### Adjusting biaxial strain in the (001) plane to reach a chosen in-plane stress in AlB2PN2 (I-4m2)

The task was to determine at which biaxial strain in the (001) plane AlB2PN2 (I-4m2) has an in-plane stress of 8.56 GPa to within 0.90 GPa. I answered it with PET-MAD-S 1.6 runs in UPET 0.3.1. Only the settings -2.4, -1.2, +1.2 and +2.4 % are open to me for calculations.

Starting point: -2.4 %, result -9.57 GPa.

So far the result is too low. It is known that more stretching needs more tensile stress. On that basis I continued with +1.2 %, which gave 4.32 GPa.

The linear estimate from the two latest runs is +2.3 %. Taking the nearest setting, +2.4 %, I obtained 8.36 GPa.

The result lies within the tolerance of the target, so no further runs are needed.